Search among crystals that contain tantalum for a target Debye temperature

Which of 12 crystals that contain tantalum has a Debye temperature of 426 K, within 10 K? The Debye temperature is calculated with MACE-MPA-0 in MACE, one candidate at a time. Each candidate is listed with its known mean atomic mass:

```
candidate,structure,mean atomic mass (u)
HfTi2Ta2N5,R3m,70.62
La2TaN3O,Immm,73.83
TiTaNbNi9,P4mm,70.83
NaScTa2O6,Fm-3m,52.58
Ta3NbN4O4,Cm,62.98
TaNbP2,Pmm2,83.95
Ta3Nb4P7,C2/m,80.81
TiTa2NbO8,P-1,52.56
TiTaTe2Se2,Pm,106.99
HfTa3C2,P6_3/mmc,124.23
MgTa2SiO8,P2,45.19
TaNbC2,P3m1,74.47
```

Earlier results for crystals that contain tantalum show that a higher mean atomic mass mostly goes with a lower Debye temperature. This guides the choice of candidates. Starting with TiTa2NbO8 gives a Debye temperature of 468 K. This is too high, so the next candidate has a higher mean atomic mass: NaScTa2O6, with 52.58 u. It gives 429 K. That is close enough to the target, and this crystal is the one looked for.